At which biaxial strain in the (0001) plane does BaTiO3 (R3m) have a minimum direct gap of 4.669 eV, within 0.030 eV? This is determined with GLLB-SC calculations in GPAW 26.7.0. Geometries come from an earlier relaxation with PBEsol. Runs are possible only at -3, -1.5, 0, +1.5 and +3 %.

Starting at 0 % gives 4.593 eV. Below target, direction unknown. Next run at -3 %: 4.096 eV. The step moved away from the target, so +3 % is tried instead: 4.863 eV. The last two runs, joined by a straight line, meet the target at roughly +1.5 %. The next run is at +1.5 %: 4.728 eV. Look at 0 % and +1.5 %. No other setting lies between them. The target of 4.669 eV falls between their results. But both results miss the tolerance. So the search ends with +1.5 % as the closest, at 4.728 eV. Drawing a straight line between the two results gives about +0.8 %.

The following table summarizes each run in the sequence in which it was carried out.

```
strain (%),minimum direct gap (eV)
0,4.593
-3,4.096
3,4.863
1.5,4.728
```